**Search among crystals of space group P-6m2 by Fermi velocity**

Calculations with r2SCAN in VASP 6.6.1, done for one candidate at a time, are used to find which of 11 crystals of space group P-6m2 has a Fermi velocity of 8.8 ×10⁵ m/s, within 0.2 ×10⁵ m/s. All calculations use structures relaxed beforehand with PBEsol. Already available for all candidates is the mean atomic mass, listed here.

```
candidate  mean atomic mass (u)
Co2AuSn                   108.4
FeCo2Ni                    58.1
Cu3Ru                      72.9
Cu2AgSn                    88.4
AgAu2Bi                   177.7
ZrWN2                      75.8
AgAu2Ge                   143.6
Al3Rh                      46.0
MnFe3                      55.6
InAu2Bi                   179.4
HfCrN2                     64.6
```

Among crystals of space group P-6m2, a higher mean atomic mass has mostly gone with a higher Fermi velocity in earlier results, and the search uses this as a guide.

The search begins with ZrWN2, which gives 6.0 ×10⁵ m/s. For Co2AuSn, chosen for its higher mean atomic mass of 108.4 u after a result that was too low, the calculation gives 3.9 ×10⁵ m/s. Against the rule of thumb, Co2AuSn moved the result away from the target. Clearly the mean atomic mass is not the only factor, and the search goes on. With the value below the target, AgAu2Bi is tried next for its higher mean atomic mass of 177.7 u. The result is 8.9 ×10⁵ m/s. Since the result falls within the tolerance of the target, this crystal is the answer and the search ends.